This section records a search for the strain along [0001] under uniaxial stress at which the uniaxial stress of AlAs (wurtzite) equals -1.9 GPa to within 0.2 GPa. All runs used GFN1-xTB in tblite 0.8.0. I can only run the calculation at the following settings: -2, -1, +1 and +2 %.

At -1 %, the first run gives -1.2 GPa. So far the value is too high. Since more stretching needs more tensile stress, I moved to -2 %, which gives -2.4 GPa. The target of -1.9 GPa lies between the results for -2 % and -1 %, two neighbouring settings, but neither result is within the tolerance. The closer of the two is -2 %, with -2.4 GPa. A straight line between the two results reaches -1.9 GPa at about -1.6 %.